At which biaxial strain in the (0001) plane does the maximum zone-centre phonon frequency without LO shift of ZnTe (wurtzite) reach 190.03 cm⁻¹, within 0.70 cm⁻¹? Calculations with PBEsol in VASP answer this. The available settings are -1.5, 0, +1.5 and +3 %, and no others can be run.

At 0 %, the first value is 184.20 cm⁻¹. This is below the target, and one run cannot tell which way to move. A second run at +1.5 % gives 175.67 cm⁻¹.

A straight line through the last two points crosses the target at about -1.0 %. Of the available settings, -1.5 % is nearest. It gives 190.44 cm⁻¹. This is within the tolerance, and the search ends after three runs.